Search for the share of Ti replaced by Hf that gives Ti3Nb2C2N3 (Imm2) a target lattice parameter b

For Ti3Nb2C2N3 (Imm2), the share of Ti replaced by Hf is varied until the lattice parameter b equals 4.435 Å within 0.005 Å. All runs use r2SCAN in VASP. No settings other than 0, 33.3, 66.7 and 100 % are available for runs.

A first run at 33.3 % gives 4.420 Å. This lies below the target. For a second point, the run at 0 % gives 4.341 Å. Wrong direction. The next run is made at 100 %, on the opposite side, and gives 4.500 Å. A straight line through the two latest results meets the target at about 59 %. The setting 66.7 % is taken as nearest and gives 4.433 Å. The target is reached within the tolerance, and the search is stopped.